Question: at which biaxial strain in the (0001) plane does the volume per atom of SiC (wurtzite) reach 10.495 Å³, within 0.020 Å³? Calculations with PBEsol in VASP 6.6.1 are used to find out. The available settings are -0.8, 0, +0.8 and +1.6 %, and no others can be run.

First run at 0 %: 10.357 Å³. So far the value is too low. Known from physics: stretching a crystal usually gives it more volume. Next run uses +1.6 % and gives 10.657 Å³. Straight-line estimate: +0.74 %. The run at +0.8 %, nearest to it, yields 10.506 Å³. That is within the tolerance of the target, so the search stops here.

For reference, here is the full list of runs so far, oldest first.

```
strain (%)  volume per atom (Å³)
0                         10.357
1.6                       10.657
0.8                       10.506
```